## Locating a target band gap among crystals of space group R3c

Suppose we need a crystal with a band gap of 0.41 eV, within 0.10 eV, from a set of 12 crystals of space group R3c. Calculations with r2SCAN in GPAW are done for one candidate after another. Before these calculations, all structures were relaxed with PBE. The candidates and their known mean atomic mass are these:

| candidate | mean atomic mass (u) |
|---|---|
| LiNbS3 | 39.2 |
| ScGaO3 | 32.5 |
| AlGaO3 | 28.9 |
| AlBiO3 | 56.8 |
| TaAgO3 | 67.4 |
| AlInO3 | 38.0 |
| ScAlO3 | 24.0 |
| AlGaSe3 | 66.7 |
| LiTaO3 | 47.2 |
| LiSbS3 | 45.0 |
| HfZnO3 | 58.4 |
| FeSbO3 | 45.1 |

Earlier results for crystals of space group R3c show that those with a higher mean atomic mass mostly have a smaller band gap. This guides the choice of the next candidate. The search opens with AlBiO3, whose band gap is 3.30 eV. Being above the target, this points to a higher mean atomic mass, so we try AlGaSe3 at 66.7 u. It yields 0.45 eV. The result agrees with 0.41 eV within the tolerance, so this is the crystal that was sought.